### Screening crystals of space group C2 for a target band gap

Task: find which of 10 crystals of space group C2 has a band gap of 1.161 eV, within 0.100 eV. The band gap is calculated for one candidate at a time with rSCAN in VASP. All calculations use structures relaxed earlier with PBE. The mean atomic mass of each candidate is already known:

| candidate | mean atomic mass (u) |
|---|---|
| Ge2SnO6 | 40.0 |
| YSc2Al2InN6 | 36.0 |
| YScIn2N4 | 52.4 |
| SrCaZr2Nb4O16 | 39.1 |
| SrZrNb2O8 | 41.1 |
| CaZrNb2O8 | 37.1 |
| SiGeO4 | 27.5 |
| Si2GeO6 | 25.0 |
| ScInSi2O7 | 29.8 |
| YScAl2In2N6 | 41.8 |

Within crystals of space group C2, candidates with a higher mean atomic mass have mostly shown a smaller band gap in earlier results, which directs the selection. The search starts with YSc2Al2InN6, whose band gap comes out as 1.929 eV. The result lies above the target, so the search moves to a higher mean atomic mass. SrZrNb2O8, at 41.1 u, gives 3.512 eV. For SrZrNb2O8, the result moved the wrong way despite its mean atomic mass, so the rule of thumb is not exact. The search goes on. Since the value is too high, the next candidate is YScIn2N4, whose mean atomic mass is higher (52.4 u). Result: 1.206 eV. This crystal is the one sought, and the search ends.